## Matching a target maximum zone-centre phonon frequency without LO shift within a set of crystals of space group P3m1

Which of 11 crystals of space group P3m1 has a maximum zone-centre phonon frequency without LO shift of 204.7 cm⁻¹, within 10.0 cm⁻¹? Candidates are calculated one after another with MACE-MPA-0, run in MACE 0.3.16. The candidates and their bulk modulus, taken from earlier calculations:

| candidate | bulk modulus (GPa) |
|---|---|
| Al2Ga3InP6 | 81.8 |
| Ge3Sn2Pb3 | 31.6 |
| ZnSnAsP | 51.2 |
| BeHg2Te3 | 40.4 |
| HfNbWC3 | 333.6 |
| Al2GaPt2 | 154.3 |
| NbCrWN3 | 339.7 |
| Ga6As5P | 70.1 |
| ZrWN | 197.1 |
| TiNbVN3 | 262.9 |
| Ga3InSb4 | 46.5 |

The choice was guided by earlier results for crystals of space group P3m1: where the bulk modulus is higher, the maximum zone-centre phonon frequency without LO shift is mostly higher as well.

For Al2Ga3InP6, taken first, the maximum zone-centre phonon frequency without LO shift is 432.1 cm⁻¹.

The result is too high, so a crystal with a lower bulk modulus is taken next: Ge3Sn2Pb3, with 31.6 GPa. It gives 197.7 cm⁻¹.

With this, a crystal matching the target of 204.7 cm⁻¹ is identified. The search ends here.